Our question is simple to state: what pressure brings the minimum direct gap of H3C4S2NO (P-1) to 0.774 eV, to within 0.020 eV? Calculations with rVV10 in the unnamed code will tell us. Runs are available at 0, 2, 4 and 6 GPa and at no other settings.

We start at 0 GPa and get 1.103 eV.

The value from the first run, made at the end of the range, is too high. The remaining settings all lie on one side, so 4 GPa comes next. It yields 0.763 eV.

This is within the tolerance of the target, so the search ends here after two runs.